# A search through crystals of three elements for a given elastic constant C11

This search aims to find which of 11 crystals of three elements reaches an elastic constant C11 of 85.13 GPa, to within 6.00 GPa. The calculations use PET-OMat-S+D3(BJ) in UPET, one crystal after another. Each candidate's volume per atom has been calculated before, and those values are collected below.

```json
[
  {"candidate": "LuNiBi", "structure": "half-Heusler", "volume per atom (Å³)": 20.98},
  {"candidate": "In4SeS3", "structure": "P3m1", "volume per atom (Å³)": 27.12},
  {"candidate": "Sc4InN5", "structure": "I4/mmm", "volume per atom (Å³)": 11.54},
  {"candidate": "Ca3AsN", "structure": "Pm-3m", "volume per atom (Å³)": 20.82},
  {"candidate": "LiInTe2", "structure": "R3m", "volume per atom (Å³)": 31.67},
  {"candidate": "HfSeS", "structure": "P-3m1", "volume per atom (Å³)": 22.89},
  {"candidate": "ZrSn4S10", "structure": "P-3m1", "volume per atom (Å³)": 22.45},
  {"candidate": "GaInAs2", "structure": "P3m1", "volume per atom (Å³)": 25.78},
  {"candidate": "In2SbI", "structure": "P6_3mc", "volume per atom (Å³)": 40.04},
  {"candidate": "ScInSe3", "structure": "P3m1", "volume per atom (Å³)": 26.14},
  {"candidate": "MgGa2Se4", "structure": "R-3m", "volume per atom (Å³)": 24.10}
]
```

The choice is guided by a trend seen in earlier results for crystals of three elements: those with a larger volume per atom mostly have a lower elastic constant C11.

1. To start with, In2SbI is calculated and gives 32.65 GPa.
2. That is too low, so the next candidate should have a smaller volume per atom: LiInTe2, with 31.67 Å³. It gives 45.23 GPa.
3. Being too low, the result points towards a smaller volume per atom, so In4SeS3 is tried next. Its volume per atom is 27.12 Å³, and it yields 70.65 GPa.
4. Following a straight line through the last two points leads to a volume per atom of about 24.53 Å³. The best match left is MgGa2Se4, with 24.10 Å³, and the calculation returns 83.51 GPa.

This result is close enough to the target of 85.13 GPa, which makes this crystal the one sought.